Search over biaxial strain in the (0001) plane for Hf2Ta2NbC5 (R-3m): the volume per atom should come to 11.75 Å³ within 0.03 Å³. Calculations: PBEsol, VASP. The available settings are -2, -1, 0, +1 and +2 %, and no runs can be made at other values.

At 0 % the calculation gives 11.43 Å³. The last result is too low, and stretching a crystal usually gives it more volume. The next run therefore uses +2 % and gives 11.74 Å³. That lies close enough to the target of 11.75 Å³, and the search stops here after two runs.